Which of 15 sheets that contain tellurium reaches an ionisation energy of 5.82 eV, within 0.04 eV? r2SCAN calculations in VASP test one candidate at a time. Structures come from an earlier relaxation with r2SCAN+D3(BJ).

From earlier calculations, the candidates have the following band gaps:

| candidate | form | band gap (eV) |
|---|---|---|
| WMoTeSe3 | 2 layers | 1.06 |
| BiSbTe2Se | 3 layers | 0.55 |
| WMoTe4 | single layer | 1.17 |
| BiSb5Te9 | 2 layers | 0.65 |
| Bi2Te2S | 2 layers | 0.90 |
| Sb2Te3 | single layer | 0.94 |
| GaIn5Te3Se3 | single layer | 1.90 |
| Sb4Te5Se | 2 layers | 0.53 |
| Ga4TeSe3 | 2 layers | 1.70 |
| AsPTe3 | 2 layers | 0.46 |
| Bi2Te2Se | 2 layers | 0.82 |
| Bi2Sb4Te3Se6 | single layer | 0.99 |
| Mo2TeSe2S | 2 layers | 1.34 |
| Hf2TeSeS2 | single layer | 0.16 |
| Bi2TeSe2 | parallel, Se over Se | 1.29 |

Since a larger band gap has mostly meant a higher ionisation energy for sheets that contain tellurium in earlier results, the next candidate is picked by its band gap.

First candidate: Sb2Te3, with an ionisation energy of 5.08 eV.

The result is too low. Next comes Ga4TeSe3, whose band gap is larger (1.70 eV). It gives 5.40 eV.

Since the result falls short of the target, the next candidate is chosen with a larger band gap. This is GaIn5Te3Se3, with a band gap of 1.90 eV, and its calculation yields 5.84 eV.

That matches the target of 5.82 eV, so this is the crystal sought, found after three runs.